Objective: the share of Ge replaced by Si at which Ge (diamond) has a volume per atom of 20.452 Å³, to within 0.200 Å³. Method: PBE as implemented in GPAW. Calculations are available only at the following settings: 0, 12.5, 62.5, 75 and 100 %.

Starting at 0 %, the calculation returns 24.010 Å³. An extreme setting was tried first. Its result was too high, which leaves only the settings on one side of it. Of these, 62.5 % is run next and gives 21.677 Å³.

A linear fit to the two most recent results places the target near 95 %. At 100 %, the nearest setting available, the result is 20.522 Å³. This agrees with the target within the tolerance. The search ends after three runs.